Find the pressure that brings the density of SnGeSiC (Pmm2) to 5.95 g/cm³ within 0.04 g/cm³. Calculations use PBE in VASP. Only 0, 4, 8 and 16 GPa may be used as settings for the runs.

We start at 0 GPa and obtain 5.21 g/cm³. At present the value is too low. It is known that pressure raises the density, so the search moves to 8 GPa. This gives 5.63 g/cm³. A straight line through the last two runs reaches the target at about 14.1 GPa. The nearest available setting is 16 GPa, which gives 5.97 g/cm³. That is close enough to the target, so we stop here.

Below is a summary of every run, listed in the order in which it was done.

\begin{tabular}{lr}
\hline
pressure (GPa) & density (g/cm³) \\
\hline
0 & 5.21 \\
8 & 5.63 \\
16 & 5.97 \\
\hline
\end{tabular}